**Screening crystals that contain antimony by Debye temperature**

Sought is a crystal among 9 crystals that contain antimony whose Debye temperature lies within 8.00 K of 394.84 K. Calculations use SevenNet-l3i5 in SevenNet, one candidate after another. Already available for every candidate is its mean atomic mass:

| candidate | mean atomic mass (u) |
|---|---|
| K2NbSbO6 (Fm-3m) | 38.89 |
| Al2In2Sb3P (Pmm2) | 84.98 |
| Al2Ga2InSb5 (C2) | 91.70 |
| Al2SbAs (P3m1) | 62.66 |
| Al4Sb2AsP (R3m) | 57.17 |
| GaInSb2 (P-4m2) | 107.02 |
| Al4SbP3 (Amm2) | 40.33 |
| AlGa3Sb3P (P3m1) | 79.05 |
| YPtSb (half-Heusler) | 135.25 |

Since earlier results for crystals that contain antimony mostly pair a higher mean atomic mass with a lower Debye temperature, this trend directs the search. Starting with AlGa3Sb3P, the result is 228.03 K. That is too low, so a crystal with a lower mean atomic mass comes next: Al4SbP3, with a mean atomic mass of 40.33 u. It gives 396.40 K. Match found. The search is complete after two runs.